Picking from crystals of space group P-4m2 by band gap

I look for a band gap of 1.3 eV, within 0.1 eV, among 9 crystals of space group P-4m2. The calculations are done with PBEsol in Quantum ESPRESSO 7.5, one crystal at a time.

I start from the formation energy of the candidates, which is known from earlier calculations:

```
candidate       formation energy (eV/atom)
Ga3AsP2                             -0.369
RuW7                                 0.147
ZrHf2TiO8                           -3.408
ScZnGaC2                             0.551
Zr2Hf2SiGe3O16                      -2.792
MnCoPd3Pt3                          -0.125
ScAl2Ga3N6                          -1.043
ScZnInC2                             0.518
ScZnTlC2                             0.715
```

Within crystals of space group P-4m2, earlier results point to a trend: the formation energy and the band gap mostly move in opposite directions. I choose the next candidate with this in mind.

To begin, I calculate ScAl2Ga3N6 and obtain a band gap of 2.4 eV.

Too high, then. I move to RuW7, whose formation energy is higher at 0.147 eV/atom, and get 0.0 eV.

A straight line through the last two results puts the target at a formation energy of about -0.498 eV/atom. Of the crystals left, Ga3AsP2 comes nearest, at -0.369 eV/atom, and it gives 1.3 eV.

The result lies within the tolerance of the target, which makes this the crystal I wanted.